Which of 9 point defects in crystals that contain arsenic has a change in volume per atom of 0.4 %, within 0.1 %? We calculate the change in volume per atom for one candidate at a time, with PET-MAD-S 1.6 in UPET. The table below shows the distance to the site's neighbours for each candidate, taken from earlier calculations.

```
candidate    crystal structure                                                                defect  mean distance to neighbours (Å)
ScIrAs                   P-62m                                                               16.7% S                           2.6339
NbMo3As4                    Pm      P-doped, −1% biaxial strain in the (001) plane, cell of 32 atoms                           2.6451
TaAs                    I4_1md                                            Hf-doped, cell of 36 atoms                           2.6536
Al7GaSb4As4                 Cm                                                              14.3% Cd                           2.7059
Ga4As3N                  P-43m                                            Ge-doped, cell of 32 atoms                           2.4219
GaInAs2                  P-4m2                                            Mg-doped, cell of 32 atoms                           2.5684
Nb2AsP                      Cm                                                              16.7% Hf                           2.6431
GaInSbAs                   R3m  Sn-doped, +1.5% biaxial strain in the (0001) plane, cell of 28 atoms                           2.6831
TaNbAs2                   Imm2                                                              11.1% Zr                           2.6750
```

We draw on earlier results for point defects in crystals that contain arsenic. In these, a larger distance to the site's neighbours mostly means a larger change in volume per atom. That steers the choice.

First we calculate Hf-doped TaAs. We get 0.6 %. The result lies above the target. The next candidate needs a smaller distance to the site's neighbours. We take ScIrAs with 16.7% S (2.6339 Å) and get 0.4 %. This crystal meets the target. No further calculation is needed.